For Na2SO4 (Fddd), the minimum direct gap is to reach 5.75 eV, within 0.02 eV. The biaxial strain in the (001) plane needed for this is found with r2SCAN calculations in VASP 6.6.1. Before these calculations, the structures were relaxed with PBEsol. Values can be obtained at 0, +1.5, +3 and +4.5 %, but not in between.

At 0 %, the first run gives 5.86 eV. Too high a result at the end of the range leaves only one direction open. The first run gave such a result. The next run therefore uses +1.5 %. It yields 5.74 eV. The result is close enough to the target. The search took two runs. Interpolating between the runs gives about +1.38 % for exactly 5.75 eV.